### A search of crystals that contain tungsten for a prescribed formation energy

The aim is to identify, among 12 crystals that contain tungsten, a crystal with a formation energy within 0.0400 eV/atom of −0.3174 eV/atom. The formation energy is obtained with r2SCAN in VASP for a single candidate at a time.

Previous calculations have established the mean nearest-neighbour distance of all candidates. The values are collected in the table that follows.

<table>
<tr><th>candidate</th><th>structure</th><th>mean nearest-neighbour distance (Å)</th></tr>
<tr><td>WMoSiN</td><td>Pmm2</td><td>2.268</td></tr>
<tr><td>HfW3O8</td><td>C222</td><td>1.986</td></tr>
<tr><td>TaW2CN2</td><td>P3m1</td><td>2.185</td></tr>
<tr><td>ReWMoSe9</td><td>P3m1</td><td>2.291</td></tr>
<tr><td>PtIrRuW</td><td>Pmm2</td><td>2.705</td></tr>
<tr><td>ZrW2N3</td><td>Cmc2_1</td><td>2.189</td></tr>
<tr><td>InW3</td><td>Fm-3m</td><td>2.800</td></tr>
<tr><td>TiW3</td><td>C2/m</td><td>2.714</td></tr>
<tr><td>HfW3N4</td><td>C2/m</td><td>2.185</td></tr>
<tr><td>WMo3N4</td><td>Fdd2</td><td>2.154</td></tr>
<tr><td>TaW3Si8</td><td>P2/m</td><td>2.618</td></tr>
<tr><td>W2Mo2Si5Ge3</td><td>Pm</td><td>2.593</td></tr>
</table>

The selection is guided by a trend found earlier for crystals that contain tungsten: those with a larger mean nearest-neighbour distance tend to have a higher formation energy. For PtIrRuW, the first candidate, the calculation yields −0.1863 eV/atom. As the result exceeds the target, the next candidate should have a smaller mean nearest-neighbour distance. TaW3Si8, with 2.618 Å, gives −0.3139 eV/atom. The search thus ends with this crystal, whose value matches the target of −0.3174 eV/atom within the tolerance.